Which of 12 films that contain sodium has an ionisation energy of 7.556 eV, within 0.100 eV? Each candidate is calculated in turn. The calculations use PBEsol in the unnamed code. Each candidate already has a calculated band gap. The values are as follows.

```
candidate        crystal structure                     film  band gap (eV)
Na2In3AgS6(010)               C2/m                    5.7 Å            0.5
NaAlO2(11-20)                 R-3m                    7.2 Å            2.9
NaLi9O5(311)                     –  14 Å, Na at the surface            1.6
Na2PS3(110)                   C2/m                    5.6 Å            2.9
Na5LiC6(010)                  Imm2                    6.1 Å            3.4
KNa2SbS4(001)                I-42m                    3.9 Å            2.4
Na2Be2O3(001)               P2_1/c                   12.3 Å            3.1
Na3VO4(100)                  I-42m                    5.0 Å            2.8
Na2Li3Br5(001)                   –  14 Å, Na at the surface            4.7
Na3Ag2Cl5(010)                Immm                    5.5 Å            2.3
K2NaAlF6(110)                Fm-3m                   11.5 Å            5.6
NaScZn4N4(100)                P2/m                    5.8 Å            0.8
```

The candidates are films that contain sodium. For such films that contain sodium, earlier results link a larger band gap with a higher ionisation energy in most cases. The choice relies on this link.

The first candidate is Na2PS3(110). Its ionisation energy comes out at 4.988 eV. The value falls short. A larger band gap should help. K2NaAlF6(110) has 5.6 eV and gives 7.488 eV. It matches the target of 7.556 eV. The search stops after two runs.